## Finding the biaxial strain in the (0001) plane that gives Sr3CoIrO6 (R-3c) a set mean nearest-neighbour distance

At which biaxial strain in the (0001) plane would the mean nearest-neighbour distance of Sr3CoIrO6 (R-3c) come to 2.168 Å, within 0.002 Å? We answered this with PBEsol runs in VASP 6.6.1. The search was limited to the settings for which runs were possible, namely 0, +1.5, +3 and +4.5 %.

We started at 0 %, which gave 2.147 Å.
Because stretching a crystal usually moves its atoms apart, and the value so far was too low, we moved to +3 %. It gave 2.165 Å.
The change was in the right direction but too small, so we went on to +4.5 %, which gave 2.173 Å.
The search ended without a match. +3 % and +4.5 % were adjacent settings whose results bracketed 2.168 Å, yet both fell outside the tolerance. +3 % came closest with 2.165 Å. Linear interpolation put the target at roughly +3.6 %.